### Finding the biaxial strain in the (111) plane at which CuI (zinc blende) reaches a target mean nearest-neighbour distance

Calculations with GFN1-xTB in tblite are used to find the biaxial strain in the (111) plane at which the mean nearest-neighbour distance of CuI (zinc blende) equals 2.6698 Å within 0.0010 Å. The available settings are -2, -1, 0, +1 and +2 %. No other setting can be run.

The first run, at 0 %, gives 2.6814 Å. It is known that stretching a crystal usually moves its atoms apart. Because the current value is too high, the next run used -1 % and obtained 2.6703 Å. That result is within the tolerance, and the search stops after two runs.